Using rigid-ion Morse in LAMMPS, I searched for the pressure at which the change in volume per atom of Al2O3 (R-3c) equals -3.253 %, within a tolerance of 0.200 %. Runs are possible only at the following settings: 5, 10, 15 and 20 GPa.

The starting point was 5 GPa, where the result was -1.737 %. With the extreme setting of the first run giving too high a result, every remaining candidate lay on a single side of it. Of these, 15 GPa was tried next, and the calculation returned -4.790 %. A linear estimate from the last two runs places the target at about 10.0 GPa. I ran the nearest available setting, 10 GPa, and obtained -3.326 %. With this result the target is met within the tolerance, after three runs.

Below is a table of all the runs mentioned, kept in their original order.

\begin{tabular}{lr}
\hline
pressure (GPa) & change in volume (\%) \\
\hline
5 & -1.737 \\
15 & -4.790 \\
10 & -3.326 \\
\hline
\end{tabular}